Among 13 crystals that contain tungsten, the aim was to find one whose Young's modulus is 261.7 GPa, give or take 10.0 GPa. Each candidate was calculated in turn with MACE-MPA-0, using MACE.

Earlier calculations already give us the volume per atom for every candidate, listed here:

| candidate | volume per atom (Å³) |
|---|---|
| WMoGeC (P3m1) | 12.789 |
| Ta5W5N12 (P321) | 10.778 |
| TiWO5 (Pmn2_1) | 13.711 |
| Zn12WMo (R-3m) | 16.237 |
| TaCo8NiW2 (Pmm2) | 11.846 |
| WMoSi4 (I4_1/amd) | 13.535 |
| Ti2CuW2 (Cm) | 15.392 |
| Hf2V2WC5 (R-3m) | 10.595 |
| NbAl6W (Cmmm) | 14.865 |
| Ta2W2CN3 (P3m1) | 10.394 |
| RuW3Mo2 (Amm2) | 15.514 |
| TiTaAl9W (Fmm2) | 15.016 |
| FeCo2WP2 (Pmn2_1) | 11.428 |

Earlier results for crystals that contain tungsten show that those with a larger volume per atom mostly have a lower Young's modulus, and I used that to guide the choice.

First up was TiWO5, at 157.1 GPa. The value falls short, which calls for a smaller volume per atom. FeCo2WP2, with 11.428 Å³, gave 249.9 GPa. Drawing a straight line through the two latest results gives about 11.138 Å³ for the volume per atom. Ta5W5N12, at 10.778 Å³, is the nearest of the remaining crystals, and its result was 264.6 GPa. So this is the crystal in question, and the search ended after three runs.